## Searching among crystals that contain iridium for a chosen maximum zone-centre phonon frequency without LO shift

Among 10 crystals that contain iridium, the aim is one with a maximum zone-centre phonon frequency without LO shift of 195 cm⁻¹, give or take 9 cm⁻¹. The maximum zone-centre phonon frequency without LO shift is calculated with PET-OMat-S in UPET 0.3.1 for one candidate after another.

As a starting point, here is the mean nearest-neighbour distance of each candidate from earlier calculations.

| candidate | structure | mean nearest-neighbour distance (Å) |
|---|---|---|
| Ti2PtIrSi4 | Pm | 2.4334 |
| Ir2P | antifluorite | 2.4207 |
| Co4Ir | C2/m | 2.4800 |
| CoIr2RuSi8 | P2/m | 2.3821 |
| KMnIrAs2 | I-4m2 | 2.6533 |
| Al4CoNiIr2 | P4/mmm | 2.5524 |
| MnGa2Ir | P4/mmm | 2.6440 |
| TiTaIr2 | P4/mmm | 2.7127 |
| Ta5NbPtIr | Pmm2 | 2.6509 |
| Ag2PtIr3 | P4mm | 2.7356 |

Among crystals that contain iridium, a larger mean nearest-neighbour distance has mostly gone together with a lower maximum zone-centre phonon frequency without LO shift in earlier results, and that pattern guides the search.

To begin, Al4CoNiIr2 is calculated. Its maximum zone-centre phonon frequency without LO shift is 449 cm⁻¹. Too high, then. Next is Ag2PtIr3, whose mean nearest-neighbour distance of 2.7356 Å is larger, and it yields 193 cm⁻¹. That matches the target of 195 cm⁻¹, so this crystal is the one sought.